**On the choice of pressure for a given lattice parameter a of Cs2Pb2I3Cl3 (P-4m2)**

This search seeks the pressure for which Cs2Pb2I3Cl3 (P-4m2) has a lattice parameter a of 5.8894 Å, with a tolerance of 0.0200 Å. Each run is a PBE+D3(BJ) calculation performed in CP2K. Calculations are available only at the following settings: 0, 1.5, 3 and 6 GPa.

At 0 GPa, the initial calculation yields 6.0377 Å. So far the value is too high. It is known that pressure usually shortens the lattice parameters. The search therefore moves to 3 GPa, and the result is 5.7787 Å.

According to a linear estimate based on the last two runs, the target should be met at about 1.7 GPa. At 1.5 GPa, the nearest setting that can be used, the result is 5.8900 Å. This agrees with the target of 5.8894 Å within the tolerance, and the search ends after three runs.